**Which biaxial strain in the (0001) plane brings Ga4Se3S (P3m1) to the target density?**

At which biaxial strain in the (0001) plane does the density of Ga4Se3S (P3m1) come to 4.85 g/cm³, within 0.01 g/cm³? We answer this with PBE+D3(BJ) calculations in GPAW. Calculations are only available at the following settings: -3.6, -2.4, -1.2 and 0 %.

To begin with, we calculate at 0 % and get 4.77 g/cm³.
So far the result is too low. We know that stretching a crystal usually lowers its density, and that points the search toward -1.2 %. The run with -1.2 % gave 4.85 g/cm³.
That is within the tolerance, so the search stops here.